Problem: find the strain along [111] under uniaxial stress for which the calculated volume per atom of Al2Ir (antifluorite) lies within 0.010 Å³ of 16.405 Å³. Method: SCAN, in VASP 6.6.1. Only the following settings are available for runs: -2, -1, 0, +1 and +2 %.

Starting at −1 %, we find 16.343 Å³. Here stretching a crystal usually gives it more volume. With the value so far too low, that places the next run at 0 %, and the result there is 16.401 Å³. The value falls within the tolerance, so no further runs are needed. In all, the search took two runs.